Using VASP 6.6.1 at the PBE level, we searched for the biaxial strain in the (001) plane giving CoNi3Si2Ge2 (Pm) a density of 7.16 g/cm³, within 0.01 g/cm³. Only -2.25, -1.5, -0.75 and 0 % can be used as settings for the runs.

The run at 0 % comes out at 7.05 g/cm³. The current value is too low. As stretching a crystal usually lowers its density, -1.5 % is the sensible next step, and it gives 7.16 g/cm³. That meets the tolerance, and the search finishes after two runs.